# Finding the biaxial strain in the (001) plane at which Ti3PtSi4 (Pm) reaches a target strain normal to the plane

The question here is at which biaxial strain in the (001) plane the strain normal to the plane of Ti3PtSi4 (Pm) reaches 1.4 %, within 0.3 %. Calculations with MACE-MPA-0 in MACE 0.3.16 are used to answer it. Only the settings -1.6, -0.8, +0.8 and +1.6 % were available for the runs.

The first run, at +1.6 %, gives -2.4 %. It is known that a crystal that is stretched in a plane usually gets thinner across it. With the present value too low, the next run therefore uses -0.8 %, which yields 1.5 %. Since this result is close enough to the target of 1.4 %, the search ends. Interpolating between the runs gives about -0.738 % as the setting for exactly 1.4 %.